Using VASP 6.6.1 with PBE+D3(BJ), we search for the volume per atom giving LiF (rock salt) a pressure of −0.7 GPa, within 0.1 GPa. Any run has to use one of 7.995, 8.028, 8.169 and 8.511 Å³.

First, at 8.511 Å³: −4.8 GPa. It is known that a smaller volume means a higher pressure. As the current value is too low, the search moves to 8.028 Å³ and obtains −1.0 GPa. From a straight line through the two latest results, the target should lie near 7.990 Å³. The closest setting, 7.995 Å³, gives −0.7 GPa. Since this falls within the tolerance, no further run is needed.